Mean nearest-neighbour distance among crystals that contain aluminium

The question considered here is which of 11 crystals that contain aluminium has a mean nearest-neighbour distance of 1.947 Å, within 0.030 Å. The mean nearest-neighbour distance is calculated for one candidate at a time with PBE in ABINIT. The candidates, together with their known mean atomic mass, are as follows:

```
candidate   structure  mean atomic mass (u)
Na2ZrAlBO6        R3m                  24.6
AlGaInSb3        P3m1                  96.1
Cs2Al2S3O        R-3m                  54.0
AlCoNiIr        F-43m                  84.2
ScAlGaN3         Imm2                  30.6
AlCoAgIr        F-43m                  96.5
AlBP2             R3m                  24.9
V4AlC3       P6_3/mmc                  33.3
Al2GaInP4          Cm                  45.3
Al2PN             R3m                  24.7
TaAl             R-3m                 104.0
```

Among crystals that contain aluminium, a higher mean atomic mass has generally gone together with a larger mean nearest-neighbour distance in earlier results, and the search makes use of this.

The first candidate is Na2ZrAlBO6, for which the mean nearest-neighbour distance comes out as 1.783 Å.

Being too low, this result points to a crystal with a higher mean atomic mass. The choice falls on V4AlC3 (33.3 u), which yields 2.122 Å.

The last two results, joined by a straight line, suggest a mean atomic mass of about 28.8 u. Among the candidates not yet calculated, ScAlGaN3 (30.6 u) is closest. It gives 2.086 Å.

Being too high, this result points to a crystal with a lower mean atomic mass. The choice falls on Al2PN (24.7 u), which yields 2.040 Å.

The search ends without a match. From the results so far and the rule that guided the search, the wanted crystal should have a mean atomic mass between 24.6 u and 24.7 u. None of the untried candidates falls in that range. The closest result was that of Al2PN, at 2.040 Å.